For OsO2 (rutile), the density is to be brought to 11.561 g/cm³, within 0.050 g/cm³, by varying the biaxial strain in the (110) plane. Calculations with PET-OMat-S in UPET supply the values. Only the settings -4.5, -3, -1.5 and 0 % can be computed.

A first calculation at 0 % yields 11.230 g/cm³. It is established that stretching a crystal usually lowers its density. With the value so far too low, the search continues at -3 %. The result is 11.699 g/cm³. A linear estimate from the last two results puts the target near -2.1 %. The closest setting available, -1.5 %, gives 11.469 g/cm³. The results for -3 % and -1.5 %, two neighbouring settings, enclose the target of 11.561 g/cm³, yet neither is within the tolerance. No setting is found. The best available is -1.5 %, with 11.469 g/cm³. Linear interpolation between the two suggests about -2.1 %.

For reference, the runs are tabulated below in the sequence in which they were carried out.

| strain (%) | density (g/cm³) |
|---|---|
| 0 | 11.230 |
| -3 | 11.699 |
| -1.5 | 11.469 |